Goal: among 11 crystals that contain potassium, one with a maximum zone-centre phonon frequency without LO shift of 120.96 cm⁻¹, within 20.00 cm⁻¹. The maximum zone-centre phonon frequency without LO shift is calculated per candidate with PBEsol in Quantum ESPRESSO 7.5.

The following table gives the mean nearest-neighbour distance of the candidates, taken from earlier calculations.

| candidate | structure | mean nearest-neighbour distance (Å) |
|---|---|---|
| K2PtI6 | P4/mnc | 2.885 |
| KIF4 | I4/mcm | 2.164 |
| K2PtBr6 | P4/mnc | 2.675 |
| KYTe2 | R-3m | 3.166 |
| KNbO3 | R3m | 2.072 |
| CsKS | half-Heusler | 3.340 |
| K2Se | antifluorite | 3.284 |
| KAu3Se2 | P-3m1 | 2.642 |
| KLaTi2O6 | I-42m | 2.078 |
| KLiTe | P6_3/mmc | 3.014 |
| KYO2 | R-3m | 2.409 |

Earlier results for crystals that contain potassium suggest a rule. Those with a larger mean nearest-neighbour distance mostly show a lower maximum zone-centre phonon frequency without LO shift, and this steers the choice.

1. The search begins with KNbO3, which gives 567.46 cm⁻¹.
2. This is too high, so the next candidate has a larger mean nearest-neighbour distance: KYTe2, with 3.166 Å. It gives 183.70 cm⁻¹.
3. The value is too high. K2Se, with a larger mean nearest-neighbour distance of 3.284 Å, comes next and gives 124.81 cm⁻¹.

The search ends with this crystal, which meets the target after three runs.